We calculate the band gap of 10 crystals of space group P3 that contain sulfur one after the other with PBEsol in VASP, until a value lies within 0.08 eV of 2.64 eV. The candidates and their volumes per atom, as obtained in earlier calculations, are as follows.

```
candidate      volume per atom (Å³)
Ni3SeS                        13.69
Y6AlGaCd2S14                  20.45
Na3S2O                        19.05
Na6SO5                        13.93
Cr3Ag2TeSe4S2                 18.19
Cr3Ag2TeSeS5                  16.97
Na6S5O                        21.42
MgZnCdHgS4                    22.95
Mg6TeSeS4                     24.64
La6Ag2SiGeS14                 22.22
```

The search draws on a trend seen earlier for crystals of space group P3 that contain sulfur: a larger volume per atom mostly comes with a larger band gap. First, Na3S2O is calculated. Its band gap is 1.10 eV. That is too low, so a crystal with a larger volume per atom comes next: Mg6TeSeS4, with a volume per atom of 24.64 Å³. It gives 2.61 eV. The search therefore ends: this is the crystal sought.